The question was which of 10 crystals of space group R3 had an effective hole mass of 2.4 mₑ, within 0.1 mₑ. We calculated the effective hole mass one candidate at a time, with revTPSS in VASP. We did not relax the structures here. That had been done earlier with r2SCAN.

We started from earlier results. The table gives the band gap for each candidate.

| candidate | band gap (eV) |
|---|---|
| AlFe2BiO6 | 0.74 |
| CdSbO3 | 1.32 |
| BaCaScNbO6 | 3.33 |
| MgZnSn2O6 | 1.93 |
| LiTiSnBiO6 | 2.32 |
| ZnSn2PbO6 | 0.98 |
| Sc2AlBiO6 | 2.56 |
| Li2TaBiO6 | 1.84 |
| Zr3Si3N8 | 2.49 |
| Cd2BiSbO6 | 1.79 |

For crystals of space group R3, earlier data linked band gap and effective hole mass. A larger band gap mostly came with a larger effective hole mass. That guided which candidate we tried.

1. The search began with MgZnSn2O6, which gave 1.8 mₑ.
2. Below the target. A crystal with a larger band gap was needed. We took BaCaScNbO6 (3.33 eV), which gave 3.2 mₑ.
3. From the last two results, a straight line pointed to a band gap near 2.53 eV. We took Sc2AlBiO6, whose band gap was 2.56 eV. It gave 2.4 mₑ.

The crystal matched the target. We stopped here.